The aim is to find the strain along [001] under uniaxial stress at which TaV2 (cubic Laves) has a transverse strain of 0.267 %, within 0.060 %. The runs use PBE in GPAW. The possible settings are -1.5, -0.75, +0.75 and +1.5 %. Values between them were not calculated.

The first run, at −1.5 %, gives 0.609 %. The last result was too high. In general, a crystal that is stretched in one direction usually shrinks across it. This led to +0.75 % as the next setting, with a result of −0.291 %.

By a linear estimate, the target lies at about −0.65 %. The run is made at −0.75 %, the nearest possible setting. It yields 0.301 %. This is within the tolerance, and the search ended.